**Screening of crystals that contain magnesium for a target minimum direct gap**

The question was which of 9 crystals that contain magnesium would reach a minimum direct gap of 0.5 eV, to within 0.1 eV. To answer it, the minimum direct gap was calculated for one candidate after another with LDA, using SIESTA 5.4.2. Before these calculations, all structures had been relaxed with PBE. Before the search began, the mean atomic mass of each candidate was known. It is given below.

| candidate | structure | mean atomic mass (u) |
|---|---|---|
| MgCd2SeS2 | P3m1 | 65 |
| Mg3ZrSn2O9 | P-3m1 | 36 |
| MgCd2GeO4 | Amm2 | 48 |
| Mg3P2O8 | P2_1/c | 20 |
| MgPb4Te2Se3 | Cm | 135 |
| MgCd3HgTe5 | Imm2 | 120 |
| MgZnCd2O4 | P3m1 | 47 |
| MgGaInO4 | R3m | 39 |
| Mg3Se2S | P3m1 | 44 |

Among crystals that contain magnesium, a higher mean atomic mass had mostly come with a smaller minimum direct gap in earlier results, so this trend was followed when picking candidates. The first calculation was for Mg3ZrSn2O9, and the result was 1.5 eV. Since the result was above the target, I moved to a higher mean atomic mass and took MgCd2SeS2 (65 u). This gave 1.0 eV. To bring the value down, a candidate with a higher mean atomic mass was needed. The choice was MgCd3HgTe5, at 120 u, and its result was 0.4 eV. This crystal was therefore the one sought, found after three runs.